A band gap of 6.0 eV, within 0.2 eV, was sought among 15 crystals of three elements by calculating one candidate at a time with PBEsol+D3 in GPAW 26.7.0. The structures used had been relaxed beforehand with PBE+D3(BJ). For all candidates, the mean atomic mass is known in advance, as listed below.

| candidate | structure | mean atomic mass (u) |
|---|---|---|
| GaCuS2 | P4/mmm | 49 |
| BiSbI6 | R3 | 137 |
| SnSeS | P6_3mc | 77 |
| ZnPbTe2 | P-6m2 | 132 |
| MgB2Br8 | P-3m1 | 62 |
| Cu2PBr | P3m1 | 59 |
| Sb3As5O12 | P1 | 47 |
| AlHO2 | Pnnm | 15 |
| GaCuI4 | C2/m | 107 |
| MgSnO2 | P4mm | 44 |
| Bi3As5O12 | P1 | 60 |
| SbI3F8 | P-1 | 55 |
| AlBN2 | P-3m1 | 16 |
| Sn2SeS3 | P3m1 | 69 |
| BPO4 | I222 | 18 |

Earlier results for crystals of three elements show that those with a higher mean atomic mass mostly have a smaller band gap. This relation was used to guide the choice of candidates.

A value of 2.1 eV was obtained for the first candidate, AlBN2. As the value fell short of the target, AlHO2, whose mean atomic mass is lower at 15 u, was calculated next and gave 6.0 eV. Since the result corresponds to the target of 6.0 eV, this crystal was taken as the one sought.